To settle which biaxial strain in the (11-20) plane yields a density of 6.287 g/cm³ for AlGa3In4N8 (P3m1), within 0.008 g/cm³, a series of r2SCAN calculations was run in VASP 6.6.1. Because runs can only be performed at -1.5, -1, -0.5 and 0 %, the question comes down to choosing among these settings.

The search begins at 0 %, where the result is 6.269 g/cm³. So far the result is too low. Physics offers a guide here: stretching a crystal usually lowers its density. Following that hint, the next run uses −1 % and yields 6.343 g/cm³. The target lies between the results at −1 % and 0 %, so the next run is made at −0.5 %, which falls between the two. It gives 6.307 g/cm³. Settings −0.5 % and 0 % sit next to each other in the available range, and the target of 6.287 g/cm³ falls between their results. Neither is close enough to count, however. The best that can be offered is 0 %, which gives 6.269 g/cm³, together with a linear estimate of about −0.24 % for where the target would be reached.